### Finding the right biaxial strain in the (001) plane for a chosen in-plane stress in CdO (rock salt)

At which biaxial strain in the (001) plane does the in-plane stress of CdO (rock salt) reach 3.035 GPa, within 0.300 GPa? Calculations with PET-OMAD-S in UPET can answer this. Runs were possible at a fixed set of settings only. These were -1.6, -0.8, +0.8 and +1.6 %.

The search begins at -0.8 %, with a result of -1.687 GPa.

The search tries +0.8 % next and gets 1.522 GPa. The reason for this choice is simple. The value was too low, and more stretching needs more tensile stress.

A linear estimate from the last two results points to about +1.55 %. We run the closest setting, +1.6 %, and get 2.872 GPa.

That is within the tolerance, and the search ends.